The task is to find, among 12 crystals with the rock-salt structure, one with a density of 7.217 g/cm³, to within 0.200 g/cm³. Each candidate is calculated separately with PBE+D3 in GPAW 26.7.0.

For all candidates the mean atomic mass is known beforehand. The table below gives it.

```
candidate  mean atomic mass (u)
CdSe                         96
CaS                          36
ZnS                          49
NaCl                         29
CeC                          76
InSe                         97
SrO                          52
BiSb                        165
InTe                        121
CeN                          77
CeS                          86
CdTe                        120
```

Within crystals with the rock-salt structure, the density has mostly been higher where the mean atomic mass is higher, according to earlier results. This rule, limited to crystals with the rock-salt structure, steers the choice of candidates. We begin with SrO. Its density comes out as 5.002 g/cm³. The result falls short, and the next choice is CdSe, whose mean atomic mass of 96 u is higher. It yields 6.986 g/cm³. A straight line through the last two results puts the target at a mean atomic mass of about 101 u. Of the candidates left, InSe comes nearest (97 u), and it gives 6.406 g/cm³. The result for InSe moved away from the target, against the rule of thumb, so the mean atomic mass is not all that counts. The search continues. Since the result lies below the target, we turn to a crystal with a higher mean atomic mass. This is CdTe, at 120 u, and it gives 7.247 g/cm³. This crystal meets the target of 7.217 g/cm³, and the search stops after four runs.